## Finding the biaxial strain in the (0001) plane that gives Co3CuAg2 (P3m1) the wanted mean nearest-neighbour distance

Using MACE-MPA-0 in MACE, we look for the biaxial strain in the (0001) plane at which the mean nearest-neighbour distance of Co3CuAg2 (P3m1) equals 2.5748 Å to within 0.0020 Å. Keep in mind that calculations are available only at -1.6, -0.8, 0, +0.8 and +1.6 %, so the answer has to be one of these settings.

Starting at +1.6 %, we find 2.5848 Å. So far the result is too high. Recall that stretching a crystal usually moves its atoms apart. Following that, we try +0.8 % next and obtain 2.5754 Å. That is within the tolerance, which ends the search after two runs.